Locating a crystal with a given substitution energy among antimony-doped crystals

Among 11 antimony-doped crystals, which one has a substitution energy of 3.46 eV, to within 0.10 eV? Each candidate is calculated in turn with rev-vdW-DF2, using Quantum ESPRESSO 7.5.

The table below lists the change in volume per atom of every candidate, taken from earlier calculations.

```json
[
  {"candidate": "GeSe2", "crystal structure": "CdI2 type", "defect": "Sb-doped, cell of 27 atoms", "change in volume (%)": 2.10},
  {"candidate": "ZrWTe3Se", "crystal structure": "P3m1", "defect": "Sb-doped, cell of 24 atoms", "change in volume (%)": 1.24},
  {"candidate": "PbSe", "crystal structure": "Cmcm", "defect": "Sb-doped, cell of 24 atoms", "change in volume (%)": 1.02},
  {"candidate": "HfTiTe2Se2", "crystal structure": "Pm", "defect": "Sb-doped, cell of 24 atoms", "change in volume (%)": -0.83},
  {"candidate": "Mo4Te3SeS4", "crystal structure": "P3m1", "defect": "Sb-doped, cell of 36 atoms", "change in volume (%)": -0.63},
  {"candidate": "W4Te7Se", "crystal structure": "P3m1", "defect": "Sb-doped, cell of 36 atoms", "change in volume (%)": 2.74},
  {"candidate": "Mo2Te3Se", "crystal structure": "P3m1", "defect": "Sb-doped, cell of 24 atoms", "change in volume (%)": 0.25},
  {"candidate": "Sc2Ge2Te5", "crystal structure": "P-3m1", "defect": "Sb-doped, cell of 36 atoms", "change in volume (%)": -0.76},
  {"candidate": "Sc4GeTe7", "crystal structure": "P-3m1", "defect": "Sb-doped, cell of 36 atoms", "change in volume (%)": -0.84},
  {"candidate": "TaWTeSe3", "crystal structure": "P3m1", "defect": "Sb-doped, cell of 24 atoms", "change in volume (%)": 3.02},
  {"candidate": "TiPbSe2S2", "crystal structure": "P3m1", "defect": "Sb-doped, cell of 24 atoms", "change in volume (%)": -0.15}
]
```

Previous work on antimony-doped crystals shows that a larger change in volume per atom mostly comes with a higher substitution energy, which gives us a sensible order in which to try the candidates.

We start with Sb-doped HfTiTe2Se2. Its substitution energy is calculated to be 1.11 eV. To bring the value up, we pick a crystal with a larger change in volume per atom: Sb-doped ZrWTe3Se, at 1.24 %. This gives 3.42 eV. This is the crystal we were looking for, so the search stops here.